Screening crystals that contain yttrium for a crystal with a given band gap

We want to find, among 10 crystals that contain yttrium, one whose band gap is 2.65 eV to within 0.20 eV. Each candidate is calculated in turn with PBEsol in Quantum ESPRESSO. Earlier calculations give the mean nearest-neighbour distance for every candidate, as listed in the following table.

<table>
<tr><th>candidate</th><th>mean nearest-neighbour distance (Å)</th></tr>
<tr><td>LiYO2 (P2_1/c)</td><td>1.988</td></tr>
<tr><td>LaYH2O4 (Pm)</td><td>1.643</td></tr>
<tr><td>YGa2InO6 (R3)</td><td>1.990</td></tr>
<tr><td>YAu (CsCl type)</td><td>3.072</td></tr>
<tr><td>YAlO3 (Pnma)</td><td>1.972</td></tr>
<tr><td>Y2InPdGe4 (P4/mmm)</td><td>2.935</td></tr>
<tr><td>YSc2AlN4 (I-4m2)</td><td>2.175</td></tr>
<tr><td>YPbPS (P4/mmm)</td><td>2.868</td></tr>
<tr><td>Na3CaYTe4 (P-43m)</td><td>2.996</td></tr>
<tr><td>Y2O3 (P2_1/m)</td><td>2.241</td></tr>
</table>

In earlier results for crystals that contain yttrium, the mean nearest-neighbour distance and the band gap mostly move in opposite directions, those with a larger mean nearest-neighbour distance having a smaller band gap. We follow this trend in choosing.

A first calculation for YAlO3 yields a band gap of 5.67 eV.

The result is too high. Following the rule of thumb, we pick YPbPS, which has a larger mean nearest-neighbour distance of 2.868 Å, and obtain 0.00 eV.

The value lies below the target, so the next candidate should have a smaller mean nearest-neighbour distance. We choose Y2O3 (2.241 Å) and obtain 2.75 eV.

This crystal is the one we were looking for, found after three runs.